Which of 14 crystals that contain tellurium has a Young's modulus of 36.1 GPa, within 3.0 GPa? The Young's modulus is calculated for one candidate at a time with MACE-MPA-0 in MACE 0.3.16.

Earlier calculations give the mean nearest-neighbour distance for each candidate. They are listed below.

```
candidate       structure  mean nearest-neighbour distance (Å)
Mg4TeSe3            P-43m                               2.6350
TiSbTe2Se2             Pm                               2.6771
Hg6TeSe2S3           P3m1                               2.6537
ZnCu2GeTe4           Aem2                               2.6120
FeNi2TeO6              R3                               1.9998
Cd2Pb2Te2SeS           Pm                               2.7608
La2TeSO2             Aem2                               2.4238
CoNiTe4             P-3m1                               2.5783
La8Te3Se3N4            Pm                               2.6447
Mg3TeSeS             Imm2                               2.5896
Be4TeS7             F-43m                               2.1300
Cd5TeSe2S2          I-4m2                               2.6621
MnGe3TeSe3         P4/mmm                               2.8376
Mg2ZnCd3Te2Se4         Cm                               2.6280
```

In crystals that contain tellurium, mean nearest-neighbour distance and Young's modulus mostly move in opposite directions, according to earlier results. So a larger mean nearest-neighbour distance points to a lower Young's modulus. This guides the choice.

CoNiTe4 goes first and gives 52.1 GPa.

Since this exceeds the target, the search moves to a larger mean nearest-neighbour distance. TiSbTe2Se2 has 2.6771 Å and gives 19.0 GPa.

A straight line through the last two results reaches the target at a mean nearest-neighbour distance near 2.6261 Å. The closest candidate still left is Mg2ZnCd3Te2Se4 (2.6280 Å), which gives 42.6 GPa.

The result lies above the target. Next is Cd5TeSe2S2, with a larger mean nearest-neighbour distance of 2.6621 Å. It gives 37.4 GPa.

This crystal meets the target of 36.1 GPa. The search stops here.